# Finding the pressure that gives ScGe3H3O6 (R3m) a chosen band gap

At which pressure does the band gap of ScGe3H3O6 (R3m) equal 3.21 eV, within 0.03 eV? Calculations with GLLB-SC in GPAW settle it. The structures used here come from an earlier relaxation with r2SCAN. Only 0, 1.5, 3 and 6 GPa can be used. Other settings are not available for runs.

The first run is at 0 GPa. It gives 3.73 eV. Run one sat at the edge of the available settings. It came out too high. The remaining candidates all lie on one side. Next is 1.5 GPa. Its value is 3.52 eV.

A linear estimate from the last two runs points to about 3.7 GPa. The closest setting that can be used is 3 GPa. The result there is 3.39 eV. The last two runs suggest, on a straight line, a setting of about 5.1 GPa. The nearest available one is 6 GPa. At 6 GPa, the value is 3.20 eV. This is within the tolerance. The search ends.

Below is the full list of runs. The rows follow the order of the calculations.

```
pressure (GPa)  band gap (eV)
0                        3.73
1.5                      3.52
3                        3.39
6                        3.20
```